**Search for a target minimum direct gap among films with (010) faces that contain arsenic**

This search aims to identify, among 10 films with (010) faces that contain arsenic, one whose minimum direct gap equals 0.247 eV within 0.040 eV. The minimum direct gap of each candidate is computed individually with PBE in the unnamed plane-wave code. For each candidate, the mean nearest-neighbour distance has already been calculated. The values are as follows.

| candidate | crystal structure | film | mean nearest-neighbour distance (Å) |
|---|---|---|---|
| Ga4SbAs2P(010) | Cm | 10.3 Å | 2.4477 |
| Al6As5P(010) | Cm | 18.1 Å | 2.4326 |
| Ga2In3As2P3(010) | Cm | 6.2 Å | 2.4627 |
| Al2InAs3(010) | Imm2 | 6.2 Å | 2.5028 |
| Al5Ga5In5Sb6As9(010) | – | 10 Å, Sb at the surface | 2.5389 |
| In4As2PN(010) | Cm | 8.3 Å | 2.3766 |
| AlGaInAs3(010) | Imm2 | 8.3 Å | 2.5032 |
| In5As2P3(010) | Cm | 6.4 Å | 2.5869 |
| Cs6InAs3(010) | P2_1/m | 12.9 Å | 3.2298 |
| GaInAsP(010) | Cm | 4.1 Å | 2.3999 |

Among films with (010) faces that contain arsenic, earlier results indicate that a larger mean nearest-neighbour distance mostly goes with a smaller minimum direct gap. The search uses this as a guide.

1. The first crystal taken up is AlGaInAs3(010), and its minimum direct gap is found to be 1.118 eV.
2. The result lies above the target. Moving to a larger mean nearest-neighbour distance, the next candidate is In5As2P3(010) (2.5869 Å), which gives 0.922 eV.
3. To bring the result down, a candidate with a larger mean nearest-neighbour distance is needed. The next calculation is for Cs6InAs3(010), with a mean nearest-neighbour distance of 3.2298 Å, and gives 0.250 eV.

With this result inside the tolerance, the search identifies this crystal as the one sought.